For Sc2TiPbO6 (R32), we search for the pressure that brings the volume per atom to 12.26 Å³, accepting any result within 0.04 Å³. All runs use r2SCAN in VASP 6.6.1. Runs are available at 0, 3, 6 and 9 GPa and at no other settings.

At 0 GPa, the starting point, the calculation yields 12.82 Å³.
The value obtained so far is too high. Since pressure lowers the volume per atom, the next run uses 6 GPa, which gives 12.25 Å³.
This is within the tolerance, so the search is complete.